The target is a surface energy of 0.8 J/m², within 0.1 J/m², among 9 films with (10-10) faces. Each candidate is calculated in turn with LDA, using SIESTA. The table lists the mean nearest-neighbour distance for each candidate, known from earlier calculations.

| candidate | crystal structure | film | mean nearest-neighbour distance (Å) |
|---|---|---|---|
| TaN(10-10) | NiAs type | 10.1 Å | 2.1389 |
| SiC(10-10) | NiAs type | 7.4 Å | 1.9794 |
| WN(10-10) | wurtzite | 5.1 Å | 1.9066 |
| NiSb(10-10) | NiAs type | 6.9 Å | 2.4940 |
| MgZnSe2(10-10) | P6_3mc | 10.8 Å | 2.4331 |
| NiS(10-10) | NiAs type | 5.9 Å | 2.2601 |
| VMoN2(10-10) | P-3m1 | 7.3 Å | 2.0077 |
| CuSn(10-10) | NiAs type | 10.7 Å | 2.5458 |
| K2BrCl(10-10) | R-3m | 7.6 Å | 2.9418 |

Earlier results for films with (10-10) faces show that those with a larger mean nearest-neighbour distance mostly have a lower surface energy. This guides the choice among the candidates. A first calculation, for MgZnSe2(10-10), yields 0.6 J/m². Since the result falls short of the target, NiS(10-10) follows, its mean nearest-neighbour distance being smaller at 2.2601 Å. The result is 0.8 J/m². With this result, the crystal sought has been found, and the search stops after two runs.